Looking for the right density among crystals of space group P4_2/mmc

We have 12 crystals of space group P4_2/mmc and want the one with a density of 5.9 g/cm³, allowing 0.1 g/cm³. The density is calculated with LDA in SIESTA for one candidate at a time.

Each candidate comes with a known mean atomic mass, shown in this table.

| candidate | mean atomic mass (u) |
|---|---|
| CuSe | 71 |
| PdO | 61 |
| CoO | 37 |
| TaO2F | 58 |
| CuO | 40 |
| PdSe | 93 |
| CuS | 48 |
| AgO | 62 |
| PtS | 114 |
| ZnO | 41 |
| LiZnN | 29 |
| NiO | 37 |

Earlier results for crystals of space group P4_2/mmc show that those with a higher mean atomic mass mostly have a higher density. We use this to guide the choice.

1. Our first run is for LiZnN, which gives 5.0 g/cm³.
2. The value is too low, so we choose ZnO, which has a higher mean atomic mass of 41 u. The calculation gives 5.9 g/cm³.

This is within the tolerance, so this crystal is the one we were looking for.